Finding the pressure that gives HfSi3C4 (P3m1) the wanted minimum direct gap

For HfSi3C4 (P3m1), the minimum direct gap is to be brought to 1.802 eV, within 0.004 eV, by varying the pressure. Calculations with LAK in VASP 6.6.1 supply the values. The crystal structures were relaxed beforehand with r2SCAN. Calculations are available only at 0, 5, 10, 15 and 20 GPa.

Starting at 0 GPa, the calculation returns 1.818 eV. A value too high at the extreme setting leaves settings on one side only. Of these, 10 GPa comes next. Its result is 1.789 eV. A linear estimate from the last two results puts the target near 5.5 GPa. The closest setting available, 5 GPa, gives 1.799 eV. The search ends here, after three runs. The result is within the tolerance.